To find the pressure giving Ni2CuSn (F-43m) a volume per atom of 12.65 Å³ (tolerance 0.02 Å³), a series of PBEsol calculations was carried out in Quantum ESPRESSO. Results can only be obtained for 0, 1.5, 3, 4.5 and 6 GPa.

At 0 GPa, the first calculation gives 12.89 Å³.
At this stage the result is too high. It is known that pressure lowers the volume per atom, so the search moved to 1.5 GPa, which gave 12.77 Å³.
The last two runs, joined by a straight line, reach the target at approximately 3.0 GPa. The next run is therefore at 3 GPa, which gives 12.66 Å³.
This lies within the tolerance, so the search ends here.